Which of the crystals of space group R-3m that contain nitrogen has the wanted density

We have 9 crystals of space group R-3m that contain nitrogen. We want one whose density is 5.6 g/cm³, give or take 0.2 g/cm³. Candidates are calculated one by one with PBEsol in SIESTA.

The table below gives the known mean atomic mass of each candidate.

| candidate | mean atomic mass (u) |
|---|---|
| Y6ScAlN8 | 45 |
| CdGeN2 | 53 |
| Y6ScInN8 | 50 |
| Y6ScGaN8 | 48 |
| InCd2N | 88 |
| Ca2N | 31 |
| Sc2In3N5 | 50 |
| Hf2CN | 96 |
| HfTiN2 | 64 |

In crystals of space group R-3m that contain nitrogen, mean atomic mass and density mostly move together. Those with a higher mean atomic mass tend to have a higher density. We choose with this in mind.

1. We begin with Y6ScGaN8. It gives 5.9 g/cm³.
2. This is above the target. Next comes Y6ScAlN8, whose mean atomic mass is lower: 45 u. It gives 5.6 g/cm³.

The search ends here. This crystal is the one.